Among 11 crystals that contain aluminium, I am looking for one with a formation energy of -1.92 eV/atom, within 0.07 eV/atom. I calculate the formation energy one candidate at a time with PBEsol in VASP. Here are the known values of the mean nearest-neighbour distance for the candidates, taken from earlier calculations.

| candidate | structure | mean nearest-neighbour distance (Å) |
|---|---|---|
| LiAlO2 | P3m1 | 1.77 |
| AlSbO4 | P3_121 | 1.78 |
| Mn2AlAu | P4/mmm | 2.68 |
| Sc3Al2InN6 | P1 | 2.11 |
| Hf5AlSiC3 | R3m | 2.37 |
| Al2Cd4AuIr | R3m | 2.70 |
| AlGa2In5As2N6 | Imm2 | 2.08 |
| YAl4InN6 | Cm | 1.94 |
| Ti2Al | P6_3/mmc | 2.65 |
| TaVAl6 | Cmmm | 2.67 |
| Al3NiCuRh | P4mm | 2.52 |

Among crystals that contain aluminium, earlier results show that a larger mean nearest-neighbour distance mostly goes with a higher formation energy. I let this guide which candidate to try. Starting with LiAlO2, I get -2.54 eV/atom for the formation energy. Since the result is too low, I moved to AlGa2In5As2N6, whose mean nearest-neighbour distance is larger at 2.08 Å. The result is -0.10 eV/atom. A straight line through the last two results puts the target at a mean nearest-neighbour distance of about 1.85 Å. Of the remaining candidates, AlSbO4 comes nearest (1.78 Å), and it gives -1.93 eV/atom. I therefore ended the search here, since this is the crystal I set out to find.